# Search over biaxial strain in the (0001) plane for the mean nearest-neighbour distance of InAlSb2 (R3m)

At which biaxial strain in the (0001) plane does InAlSb2 (R3m) have a mean nearest-neighbour distance of 2.7204 Å? Tolerance 0.0020 Å. Runs use rev-vdW-DF2 in CP2K. Settings are limited to -2, -1, 0, +1 and +2 %. Other values cannot be run.

First run at 0 %: 2.7394 Å.

The result is too high. From physics, stretching a crystal usually moves its atoms apart. So the search goes to -1 %. It gives 2.7305 Å.

From a straight line through the last two results: about -2.1 %. Nearest setting, -2 %, gives 2.7217 Å.

That is within the tolerance. We stop here.

The runs above, listed in order:

| strain (%) | mean nearest-neighbour distance (Å) |
|---|---|
| 0 | 2.7394 |
| -1 | 2.7305 |
| -2 | 2.7217 |